The task in this exercise is to find the strain along [110] under uniaxial stress that brings the transverse strain of ZnSe (zinc blende) to −0.7 %, to within 0.1 %, using PBEsol as implemented in VASP. Calculations are available only at the following settings: -2.4, -1.2, +1.2 and +2.4 %.

Starting at +1.2 %, the calculation yields −0.4 %. So far the result is too high. We know that a crystal that is stretched in one direction usually shrinks across it. Following that, the next run uses +2.4 % and yields −0.7 %. This is within the tolerance, so the search ends.